The task is to find which of 16 films that contain tellurium has a work function of 5.052 eV, to within 0.060 eV. We work through the candidates one by one. The calculations use PBEsol in the unnamed plane-wave code. We already have the mean nearest-neighbour distance for each candidate from earlier calculations. Here they are.

| candidate | crystal structure | film | mean nearest-neighbour distance (Å) |
|---|---|---|---|
| Y5AuTe4(001) | I4/m | 6.1 Å | 2.95 |
| Y5Sc10Au3Te12(001) | – | 9 Å, Sc at the surface | 2.84 |
| PdPtTe4(010) | P2_1/c | 13.5 Å | 2.69 |
| La4InTe3(100) | I4/mmm | 12.8 Å | 3.14 |
| Ba2TiMnTeSe5(10-10) | – | 12 Å, Te at the surface | 2.64 |
| Te11Se(001) | C2 | 17.7 Å | 2.87 |
| Co3Te4S2(010) | – | 9 Å, S at the surface | 2.37 |
| ScInTe2(10-10) | – | 11 Å, In at the surface | 2.87 |
| La2BiTe(101) | I4_1/amd | 11.6 Å | 3.14 |
| RhTe2(10-10) | CdI2 type | 10.2 Å | 2.57 |
| In4Te3(10-11) | R-3m | 3.7 Å | 2.92 |
| InPb4Te5(110) | I4/mmm | 12.8 Å | 3.04 |
| Pd2Te3(11-20) | R-3 | 10.6 Å | 2.64 |
| Cu2SnTe3(010) | Imm2 | 6.4 Å | 2.54 |
| PdTe2(11-20) | CdI2 type | 4.0 Å | 2.56 |
| PtSnTe4(100) | C2/m | 16.4 Å | 2.75 |

The choice was guided by earlier results for films that contain tellurium. In that group, those with a larger mean nearest-neighbour distance mostly have a smaller work function.

The first candidate is PdTe2(11-20). Its work function comes out as 4.181 eV.

Since the result is too low, we look for a smaller mean nearest-neighbour distance. Co3Te4S2(010) has 2.37 Å. Its result is 5.040 eV.

It meets the target within the tolerance. The search needed two runs to find this crystal.